Among 14 crystals that contain aluminium, we look for one with an effective electron mass of 0.60 mₑ ± 0.02 mₑ. Candidates are calculated one by one with PW91 in FLEUR. The crystal structures were relaxed beforehand with PBE. Earlier calculations give the minimum direct gap of each candidate:

<table>
<tr><th>candidate</th><th>minimum direct gap (eV)</th></tr>
<tr><td>AlGa2AsP2 (P3m1)</td><td>1.133</td></tr>
<tr><td>AlInCu2O4 (P-3m1)</td><td>1.215</td></tr>
<tr><td>YScAl2N4 (Pmm2)</td><td>0.985</td></tr>
<tr><td>Sr2AlSbO6 (Fm-3m)</td><td>1.903</td></tr>
<tr><td>Sc2Al3In3N8 (Cmm2)</td><td>1.561</td></tr>
<tr><td>Al3BAs2P2 (Pmm2)</td><td>0.724</td></tr>
<tr><td>LaAlO3 (cubic perovskite)</td><td>3.648</td></tr>
<tr><td>AlGa2As2P (P3m1)</td><td>0.743</td></tr>
<tr><td>YScAlN3 (P3m1)</td><td>1.545</td></tr>
<tr><td>Sc5Al2N7 (R-3m)</td><td>1.312</td></tr>
<tr><td>Al2SbAs (P-4m2)</td><td>0.678</td></tr>
<tr><td>Sc3AlO6 (R3)</td><td>4.409</td></tr>
<tr><td>AlGaCu2O4 (P-3m1)</td><td>1.943</td></tr>
<tr><td>GaAl3N4 (P-43m)</td><td>3.328</td></tr>
</table>

Since earlier results for crystals that contain aluminium mostly pair a larger minimum direct gap with a larger effective electron mass, the search is guided by the minimum direct gap.

For Al2SbAs, the first candidate, the effective electron mass is 0.11 mₑ. To raise the result, the next crystal has a larger minimum direct gap: Sc2Al3In3N8, 1.561 eV, giving 0.25 mₑ. Linear estimate from the last two results: minimum direct gap about 3.768 eV. The nearest remaining candidate, LaAlO3 at 3.648 eV, gives 0.60 mₑ. This is the crystal sought, and the search stops here after three runs.